At which share of Si replaced by Ge does the electronic permittivity of Si2N2O (Cmc2_1) come to 3.63, within 0.03? This is answered by r2SCAN calculations carried out in the unnamed code. Only 0, 25, 50, 75 and 100 % are supported as settings for new runs.

The first run, at 100 %, gives 3.83. With the end of the range already tried and found too high, the remaining settings all lay on one side. Of these, 50 % was chosen next. It gave 3.48. From a straight line through the last two results, the target is expected at about 71 %. The run at 75 %, the nearest possible, gives 3.65. Since the target is reached within the tolerance, the search is complete.